Among 14 crystals that contain aluminium, a crystal with a Young's modulus of 424.96 GPa, within 10.00 GPa, was sought. Candidates were calculated one after another using PET-MAD-S 1.6+D3(BJ) in UPET.

For each candidate, formation energy was available from earlier calculations and is shown here.

```
candidate    structure  formation energy (eV/atom)
AlGa2P3           P3m1                       −0.59
Al10SbAsP8          Pm                       −0.63
Sc4AlGaN6         Pmmm                       −1.78
AlGa2As3          P3m1                       −0.49
Al5As3P2         I-4m2                       −0.64
Al4AsP3     I2_12_12_1                       −0.68
Al3GaIn2N6        P31m                       −0.93
Al2GaIn3N6          Cm                       −0.70
AlGaIn2Sb4        Pmm2                       −0.20
AlGaSe3             Cm                       −0.76
Al6Sb3As2P          Cm                       −0.37
Sc5Al3N8          Cmm2                       −1.95
Al3Ga5Te8         P3m1                       −0.44
Y6AlInN8          C2/m                       −1.68
```

The choice was guided by earlier results for crystals that contain aluminium: in most of them, a higher formation energy came with a lower Young's modulus.

The search began with Al3GaIn2N6, whose Young's modulus came out as 240.90 GPa.

Since the last result fell short of the target, Sc4AlGaN6 was tried next, as its formation energy of −1.78 eV/atom was lower. It gave 375.54 GPa.

To bring the value up toward the target, Sc5Al3N8 was taken next for its lower formation energy of −1.95 eV/atom. The result was 419.12 GPa.

This crystal was accepted as the one sought, which ended the search.